# Tuning of the in-plane stress of BaSi2 (P4_332) by biaxial strain in the (001) plane

The biaxial strain in the (001) plane at which the in-plane stress of BaSi2 (P4_332) reaches −1.30 GPa within 0.20 GPa is sought. It is determined by r2SCAN calculations with VASP. Only -1.5, -0.75, +0.75 and +1.5 % are supported as settings for new runs.

A first run is made at +0.75 %, giving 0.76 GPa. It is known that more stretching needs more tensile stress. With the current value too high, −1.5 % was therefore chosen next, and −1.59 GPa was obtained.

Since the target falls between the values at −1.5 % and +0.75 %, a run at −0.75 % follows, yielding −0.78 GPa. The target of −1.30 GPa is bracketed by the adjacent settings −1.5 % and −0.75 %, neither of which is close enough. The best available result is therefore −1.59 GPa, from −1.5 %. A straight line between the two results reaches −1.30 GPa at approximately −1.23 %.